The aim is to find the strain along [001] under uniaxial stress at which Ba2ZrTiO6 (P4/mmm) has a minimum direct gap of 2.024 eV, within 0.010 eV. Method: LDA in Quantum ESPRESSO 7.5. Runs are possible only at the following settings: 0, +1.5, +3 and +4.5 %.

The first run, at 0 %, gives 1.993 eV.
Starting at the extreme setting left a value that is too low. Every remaining setting lies on one side. The next run uses +1.5 % and gives 2.027 eV.
This is within the tolerance of the target, so the search ends.